This memo tracks a search on Co4Si3Ge (R3). The strain along [1-100] under uniaxial stress is varied until the volume per atom is 11.37 Å³ within 0.01 Å³. All runs use PBE in GPAW. Runs are possible at -2, -1, 0, +1 and +2 % only.

At 0 %, the first calculation gives 11.32 Å³.

Current result: too low. From physics, stretching a crystal usually gives it more volume. So the search moves to +1 %. Result: 11.37 Å³. The result is close enough to 11.37 Å³. The search ends here, after two runs.